**Crystals that contain barium: screening by basal-plane lattice thermal conductivity at 300 K**

Which of these 9 crystals that contain barium reaches a basal-plane lattice thermal conductivity at 300 K of 5.12 W/(m K) within 0.10 W/(m K)? Running them in turn with PET-OMat-S in UPET.

Table of candidates with their known mean atomic mass:

```
candidate	structure	mean atomic mass (u)
BaCa2As2	P-3m1	73.47
BaMg2Sb2	P-3m1	85.89
BaZn2P2	P-3m1	66.01
Ba2SnO4	I4/mmm	65.34
BaMg2As2	P-3m1	67.16
BaCaLi2Bi2	P-3m1	101.54
BaCaLi2Sb2	P-3m1	72.47
Ba2HfTiO6	P4mm	59.70
Ba2PBr	R-3m	96.38
```

Among crystals that contain barium, earlier results link a higher mean atomic mass to a lower basal-plane lattice thermal conductivity at 300 K in most cases. The choice follows this.

BaCaLi2Sb2 first. Result: 2.30 W/(m K). Too low a result points to a lower mean atomic mass, and Ba2SnO4, at 65.34 u, is calculated next, yielding 4.57 W/(m K). This is below the target, so a crystal with a lower mean atomic mass is next: Ba2HfTiO6, with 59.70 u. It gives 6.14 W/(m K). End of search. Going by the results and the rule used, the mean atomic mass we want is between 59.70 u and 65.34 u. No candidate left to try is in that window. Nearest so far: Ba2SnO4 (4.57 W/(m K)).